It is asked which of 13 crystals that contain magnesium has a maximum zone-centre phonon frequency without LO shift of 574.43 cm⁻¹, within 20.00 cm⁻¹. The maximum zone-centre phonon frequency without LO shift is calculated with PBEsol in the unnamed plane-wave code for one candidate at a time. For each candidate, the bulk modulus has already been calculated. The values are given below.

| candidate | structure | bulk modulus (GPa) |
|---|---|---|
| LiMg2GaS4 | I-42m | 51.1 |
| Mg3ZnSe4 | P-43m | 51.2 |
| MgTiTa2O8 | P2 | 181.1 |
| MgSn2As2 | R-3m | 54.2 |
| MgSc | CsCl type | 51.7 |
| Mg4CdSe2S3 | R3m | 53.9 |
| MgSiO3 | R-3 | 199.3 |
| MgZr2N3Cl | P4/mmm | 165.6 |
| Mg2InAgS4 | I-42m | 59.8 |
| SrEuMg4Sb4 | P2/m | 41.6 |
| Mg2HfTiO6 | P4/mmm | 182.8 |
| MgTi | CsCl type | 75.0 |
| Mg2Zn2CdO5 | Imm2 | 125.6 |

For crystals that contain magnesium, a higher bulk modulus has mostly been found to go with a higher maximum zone-centre phonon frequency without LO shift in earlier results, and the choice of the next candidate is guided accordingly.

The first candidate is MgTi, for which a maximum zone-centre phonon frequency without LO shift of 299.11 cm⁻¹ is obtained. The value is too low. The next candidate is therefore Mg2Zn2CdO5, whose bulk modulus is higher, at 125.6 GPa, and for which 588.14 cm⁻¹ is obtained. With this, the crystal that was sought has been found.